This search looks for the biaxial strain in the (0001) plane at which LaAuGe (P6_3mc) reaches a density of 9.743 g/cm³, within 0.008 g/cm³. I ran the calculations with PBEsol in the unnamed code. My runs are restricted to a fixed set of settings, namely -1.5, -0.75, 0, +0.75 and +1.5 %.

At +0.75 %, the first result was 9.799 g/cm³. The last value was too high. Because stretching a crystal usually lowers its density, I chose +1.5 % for the next run, and it gave 9.748 g/cm³. The result lies within the tolerance of the target, so no further runs are needed.